# Finding the pressure that gives Fe (I4/mmm) a chosen volume per atom

This section determines the pressure that brings the volume per atom of Fe (I4/mmm) to 10.69 Å³ within 0.02 Å³. The calculations use PBE in VASP. Our calculations admit no settings other than 0, 1.5, 3 and 6 GPa.

The search opens with a run at 0 GPa. It yields 10.75 Å³. The value so far is too high. Since pressure lowers the volume per atom, the next run moves to 3 GPa, which gives 10.58 Å³. The last two runs, joined by a straight line, point to roughly 1.1 GPa. We choose 1.5 GPa, the nearest available setting, and find 10.66 Å³. The search ends without a setting inside the tolerance. The results for 0 GPa and 1.5 GPa, which are adjacent, bracket the target 10.69 Å³. Of these, 1.5 GPa comes closest and gives 10.66 Å³. Interpolating linearly between them yields about 1.0 GPa for the target.